Our goal: tune the strain along [0001] under uniaxial stress until the density of GaS (R3m) comes to 3.819 g/cm³, to within 0.006 g/cm³. Each run is a PBE+D3(BJ) calculation done in GPAW. The settings we can run are 0, +1.2, +2.4 and +3.6 %, and those are the only ones available to us.

At 0 %, our first calculation comes out at 3.900 g/cm³.

Here the physics tells us where to go: stretching a crystal usually lowers its density. Our value is too high, so we step to +2.4 % and get 3.821 g/cm³. Close enough, so no further runs are needed.